**Matching a target minimum optical phonon frequency within a set of crystals with the Heusler structure**

Among 15 crystals with the Heusler structure, the goal is a minimum optical phonon frequency of 67 cm⁻¹, within 7 cm⁻¹. Candidates are calculated individually with PBEsol using VASP 6.6.1. The table below lists the mean nearest-neighbour distance of each candidate, as known from earlier calculations.

```
candidate  mean nearest-neighbour distance (Å)
AlNi2Mo                                  2.530
Ti2AlMo                                  2.722
AgRu2W                                   2.670
Ta2ZnMo                                  2.757
CsNa2As                                  3.319
Li2MgTl                                  2.887
Cs2BrCl                                  3.608
LuPd2Pb                                  2.909
AlNiRu2                                  2.538
ZrAlPd2                                  2.765
Li2TiAl                                  2.659
LiAlAg2                                  2.701
ZnCo2As                                  2.472
MnNi2Ge                                  2.476
VAlFe2                                   2.442
```

For crystals with the Heusler structure, earlier results show that those with a larger mean nearest-neighbour distance mostly have a lower minimum optical phonon frequency. That helps decide which candidate to try next.

1. The first candidate, MnNi2Ge, gives 138 cm⁻¹.
2. Too high, so the next choice is Li2MgTl, whose mean nearest-neighbour distance is larger at 2.887 Å. The result is 133 cm⁻¹.
3. The value is above the target. A crystal with a larger mean nearest-neighbour distance is needed, so I took CsNa2As (mean nearest-neighbour distance of 3.319 Å), and it gives 62 cm⁻¹.

This crystal matches the target within tolerance, which ends the search.